Which of 13 films with (10-10) faces has a surface energy of 0.58 J/m², within 0.05 J/m²? We calculate the surface energy with r2SCAN in VASP 6.6.1, one candidate at a time.

From earlier calculations, we already know the mean nearest-neighbour distance of each candidate. They are listed here.

```
candidate,crystal structure,film,mean nearest-neighbour distance (Å)
InAgO2(10-10),R-3m,5.7 Å,2.0356
TiPdGe(10-10),P-62m,18.9 Å,2.5512
KSnAs(10-10),P6_3mc,7.1 Å,2.8586
LiGaPb2O6(10-10),P-31m,9.3 Å,1.9340
PtSn(10-10),NiAs type,14.3 Å,2.7144
Cs2MgCdBr6(10-10),P-3m1,13.1 Å,2.9014
AlAs(10-10),wurtzite,3.5 Å,2.3841
Cu3AuSn4(10-10),P-3m1,3.6 Å,2.5862
Na3P(10-10),P6_3/mmc,8.5 Å,2.6940
BP(10-10),wurtzite,8.3 Å,1.9005
InAuO2(10-10),R-3m,5.7 Å,2.0208
TiMoN2(10-10),P-3m1,4.9 Å,2.0373
HgSe(10-10),P3_121,9.8 Å,2.5133
```

For films with (10-10) faces, earlier results suggest that a larger mean nearest-neighbour distance usually goes with a lower surface energy. This helps us decide which candidate to try.

First up is LiGaPb2O6(10-10), for which we obtain 1.18 J/m². Too high. The next candidate should have a larger mean nearest-neighbour distance, so we take AlAs(10-10), at 2.3841 Å, and get 0.62 J/m². This crystal matches the target closely enough, and the search is complete.